Calculations with LDA in GPAW, one candidate at a time, are used to find which of 13 crystals of space group I-4 has a minimum direct gap of 3.793 eV, allowing 0.100 eV. Earlier calculations already provide the formation energy of each candidate, listed in the table below.

| candidate | formation energy (eV/atom) |
|---|---|
| MgCdSn2P4 | -0.2029 |
| MgCdSi2P4 | -0.3258 |
| Al2CdS4 | -1.0678 |
| ZnAlGaS4 | -0.9763 |
| Hg2GeSe4 | -0.2453 |
| BPO4 | -2.6142 |
| MgCdGe2P4 | -0.2063 |
| LiIn2AgS4 | -0.7661 |
| Si5GeN8 | -1.1510 |
| LiAl2AgS4 | -1.1180 |
| LiAl2AgSe4 | -0.8296 |
| ZnAlInS4 | -0.9249 |
| SrHfTiPbO6 | -3.1675 |

For crystals of space group I-4, previous calculations show that those with a higher formation energy usually have a smaller minimum direct gap, and the search makes use of this trend.

The search starts with LiIn2AgS4, which gives 1.180 eV.

Since the value is below the target, the search moves to a crystal with a lower formation energy, namely BPO4 (-2.6142 eV/atom), which gives 7.692 eV.

That is too high, so the next candidate should have a higher formation energy: ZnAlInS4, with -0.9249 eV/atom. It gives 2.158 eV.

Following a straight line through the last two points leads to a formation energy of about -1.4240 eV/atom. The best match left is Si5GeN8, with -1.1510 eV/atom, and the calculation returns 3.861 eV.

The result sits close enough to the target to settle the matter, and the search ends with this crystal after four runs.